**Tuning the density of SiGe13 (R3m) by changing the biaxial strain in the (10-10) plane**

We searched for the biaxial strain in the (10-10) plane at which SiGe13 (R3m) had a density of 5.001 g/cm³, allowing a deviation of 0.020 g/cm³. All runs used SevenNet-l3i5 in SevenNet. We could only run calculations at -3, -1.5, 0, +1.5 and +3 %, so we limited the search to these settings.

As a starting point we chose 0 %. The result was 4.915 g/cm³.
At this point the value was too low. We knew that stretching a crystal usually lowers its density, so we chose -3 % as the next setting, on the side that this pointed to. It gave 5.084 g/cm³.
We drew a straight line through the last two results. It crossed the target at about -1.5 %, so we ran the nearest available setting, -1.5 %, and got 5.000 g/cm³.
This result was within the tolerance. At -1.5 %, the value was 5.000 g/cm³, close enough to 5.001 g/cm³, after three runs.